This search looks for the biaxial strain in the (001) plane that gives ZnO (rock salt) an electronic permittivity of 5.38, allowing 0.01. All runs are done in Quantum ESPRESSO with PBEsol. The settings at which a run can be performed are -1.6, -0.8, 0, +0.8 and +1.6 %, and no intermediate values are available.

The search starts at 0 %, which gives 5.42. Above target. To find the direction, the next run is made at +0.8 %, which gives 5.44. A straight line through the last two runs reaches the target at about −1.60 %. The nearest available setting is −1.6 %, which gives 5.35. A straight line through the two latest results gives about −0.80 %. The nearest setting that can be used is −0.8 %. It gives 5.38. The result matches 5.38 within the tolerance. The search ends here.